Question: which of 8 crystals of space group R32 that contain oxygen has a band gap of 3.427 eV, within 0.200 eV? The band gap is calculated with WC in SIESTA 5.4.2, one candidate at a time.

Formation energy for each candidate, from earlier calculations:

| candidate | formation energy (eV/atom) |
|---|---|
| ZnSiO3 | -2.194 |
| Ag3BO3 | -0.944 |
| LiCuBi2O6 | -1.021 |
| AlAg3O3 | -0.822 |
| MgSiO3 | -2.745 |
| CdSiO3 | -1.922 |
| GaAg3O3 | -0.495 |
| LaYAl2O6 | -3.589 |

For crystals of space group R32 that contain oxygen, earlier results indicate that the band gap is mostly smaller where the formation energy is higher. The search uses this to decide which candidate to try. Run 1 is Ag3BO3. Its band gap comes out as 0.000 eV. Too low. Next is a crystal with a lower formation energy, ZnSiO3 at -2.194 eV/atom. Result: 3.317 eV. That matches 3.427 eV. Search done after two runs.